## Adjusting biaxial strain in the (0001) plane to reach a set volume per atom for ScGaN2 (P3m1)

Question: at which biaxial strain in the (0001) plane does the volume per atom of ScGaN2 (P3m1) reach 12.76 Å³, within 0.02 Å³? Answered by calculations with PBEsol in Quantum ESPRESSO 7.5. The calculations can be done at -2, -1, 0, +1 and +2 % and at no other settings.

Run 1, at -2 %, gives 12.53 Å³.

So far the value is too low. The next run uses -1 %, chosen because stretching a crystal usually gives it more volume. It gives 12.65 Å³.

The last two runs, joined by a straight line, put the target near -0.1 %. At 0 %, the nearest setting, the result is 12.75 Å³.

The target was 12.76 Å³, and this result is within tolerance. Done.